Target: a volume per atom of 11.27 Å³ for Zn2SiGeN4 (P2_1), within 0.05 Å³, to be reached by adjusting the biaxial strain in the (100) plane. Runs use PBE in VASP. Calculations are available at 0, +1.5, +3 and +4.5 % and at no other settings.

Starting at +1.5 %: 11.37 Å³. Stretching a crystal usually gives it more volume. With the current value too high, that points to 0 %, which gives 11.13 Å³. Neither 0 % nor +1.5 % is within the tolerance, although 11.27 Å³ falls between their results and no available setting lies between them. Best: +1.5 %, 11.37 Å³. Interpolating linearly gives about +0.9 %.